For AlB3As4 (P-43m), the biaxial strain in the (001) plane required for a minimum direct gap of 0.528 eV within 0.020 eV is located by successive RPBE+D3 runs in VASP 6.6.1. Calculations are available only at the following settings: -4.5, -3, -1.5 and 0 %.

The first setting, 0 %, yields 0.879 eV. With the first result, obtained at the end of the range, exceeding the target, the remaining candidates all lie on one side. −1.5 % follows and yields 0.793 eV. Since the previous step was too small, the next setting is −3 %, with 0.667 eV. Taking the last two results as linear gives about −4.7 % for the target. The nearest available setting is −4.5 %, with 0.520 eV. This meets the target of 0.528 eV within tolerance, and the search stops.

For reference, the full set of runs is tabulated below in order of execution.

```
strain (%)	minimum direct gap (eV)
0	0.879
-1.5	0.793
-3	0.667
-4.5	0.520
```